### Search among crystals that contain aluminium for a wanted minimum direct gap

Question: which of 8 crystals that contain aluminium has a minimum direct gap of 0.816 eV, within 0.090 eV? The minimum direct gap is calculated for one candidate at a time with BLYP in Quantum ESPRESSO. Structures: relaxed with r2SCAN before these calculations. Candidates with their known mean atomic mass:

```
candidate   structure  mean atomic mass (u)
AlInCu2O4        P2/m                 41.61
Al2Ga2SbP3         Pm                 51.01
AlGa2P3          P3m1                 43.23
InAlN2            R3m                 42.45
InAlN2           P3m1                 42.45
GaAlN2           P3m1                 31.18
GaAlN2          I-42d                 31.18
InAlSb2           R3m                 96.33
```

For crystals that contain aluminium, mean atomic mass and minimum direct gap have mostly moved in opposite directions in earlier results: a higher mean atomic mass, a smaller minimum direct gap. Candidates are picked accordingly.

For AlGa2P3, calculated first, the result is 1.865 eV. Since the value is above the target, Al2Ga2SbP3 follows, with its higher mean atomic mass of 51.01 u. It gives 0.777 eV. This crystal is the one sought. Search complete.